### Dependence of the volume per atom of LaH2 (fluorite) on biaxial strain in the (001) plane

The biaxial strain in the (001) plane at which the volume per atom of LaH2 (fluorite) reaches 14.442 Å³, within 0.010 Å³, is sought by calculations with PBEsol in VASP. Runs are possible only at the following settings: -1, -0.5, 0, +0.5 and +1 %.

The initial calculation is performed at +1 % and yields 14.694 Å³. Because stretching a crystal usually gives it more volume, and the value so far is too high, the search was moved to 0 %. A value of 14.570 Å³ was found. By linear estimate, the target should be reached at about -1.03 %. The next run is therefore made at -1 %, which gives 14.445 Å³. With this, 14.442 Å³ is reached within the tolerance, and no further setting is tried.

All runs are reported below in the sequence in which they were performed.

| strain (%) | volume per atom (Å³) |
|---|---|
| 1 | 14.694 |
| 0 | 14.570 |
| -1 | 14.445 |